**Locating the biaxial strain in the (001) plane that sets the strain normal to the plane of MnCoNi6 (P4/mmm)**

We searched for the biaxial strain in the (001) plane at which the strain normal to the plane of MnCoNi6 (P4/mmm) equals 1.8 % to within 0.2 %. All runs used PBEsol as implemented in Quantum ESPRESSO. Runs can be performed at -1.6, -0.8, +0.8 and +1.6 %, and at no other setting.

At −0.8 %, the first calculation gave 0.9 %.

So far the result is too low. It is known that a crystal that is stretched in a plane usually gets thinner across it. The search therefore moves to −1.6 %. There the value is 1.7 %.

This meets the tolerance. In total, the search required two runs.